### Searching silicon-doped crystals for a given substitution energy

Which of 11 silicon-doped crystals has a substitution energy of 1.483 eV? A deviation of up to 0.100 eV is accepted. The substitution energy is computed with PBEsol in GPAW 26.7.0, for one crystal after another.

Earlier calculations provide the starting data. The table lists the change in volume per atom for each candidate.

| candidate | crystal structure | defect | change in volume (%) |
|---|---|---|---|
| Al5B2As5P2 | R3m | Si-doped, cell of 42 atoms | -0.655 |
| Al2GaInSbAs3 | Pm | Si-doped, cell of 32 atoms | -1.983 |
| Al2B3P5 | Cm | Si-doped, cell of 30 atoms | 2.616 |
| Cu2ZnSnSe4 | I-4 | Si-doped, cell of 32 atoms | 1.788 |
| Al5GaSb2As4 | Cm | Si-doped, cell of 24 atoms | -0.289 |
| CdAs2O6 | P-31m | Si-doped, cell of 27 atoms | -1.588 |
| Na3P | P6_3/mmc | Si-doped, cell of 24 atoms | 2.645 |
| Al3Ga3Sb4As2 | Cm | Si-doped, cell of 24 atoms | -2.154 |
| Al2CdS4 | spinel | Si-doped, cell of 28 atoms | -0.049 |
| Zr2Ga | I4/mcm | Si-doped, cell of 24 atoms | -0.579 |
| Al3SbAs2 | Imm2 | Si-doped, cell of 30 atoms | -1.641 |

The choice of candidates is guided by earlier results for silicon-doped crystals. In these, the substitution energy is mostly higher when the change in volume per atom is larger.

Si-doped Zr2Ga is calculated first. It gives -1.050 eV. This result is too low. The next candidate therefore has a larger change in volume per atom. It is Si-doped Al2B3P5, with a change in volume per atom of 2.616 %. Its result is 0.526 eV. The target is higher than this result. The next choice is Si-doped Na3P, whose change in volume per atom is larger, at 2.645 %. It gives 2.276 eV. The interval for the wanted change in volume per atom is now bounded by 2.616 % and 2.645 %. This interval follows from the results so far and the search rule. No untried candidate lies inside it, so the search ends here. In total, three runs were made. The nearest value came from Si-doped Na3P, at 2.276 eV.